Which of the crystals that contain tin has the wanted Debye temperature

One candidate at a time, PBEsol calculations in GPAW 26.7.0 give the Debye temperature of 12 crystals that contain tin, until one reaches 197.60 K within 10.00 K. Earlier calculations give the volume per atom of each candidate:

```
candidate,volume per atom (Å³)
K4SnS4 (P-43m),29.65
SrHf2SnO6 (P4/mmm),13.92
ZrPtSn (half-Heusler),21.14
Ge7Sn (P-43m),24.35
Ni3Sn (Cu3Au type),12.42
TiSnS4 (I-4),25.13
SiGeSn2O8 (Imm2),10.41
MgSnAsP (I2_12_12_1),26.07
SiSn (wurtzite),26.86
GeSnO3 (cubic perovskite),12.79
ScCuSn (half-Heusler),19.35
HfSnSe2S2 (C2),29.04
```

Among crystals that contain tin, a larger volume per atom has mostly gone with a lower Debye temperature in earlier results, and the search uses this.

Starting with SrHf2SnO6, we obtain a Debye temperature of 476.36 K. This is too high, so a crystal with a larger volume per atom is next: SiSn, with 26.86 Å³. It gives 321.01 K. The last value is too high. A larger volume per atom points to K4SnS4, at 29.65 Å³, which gives 206.84 K. This result lies within the tolerance, which identifies the crystal being searched for.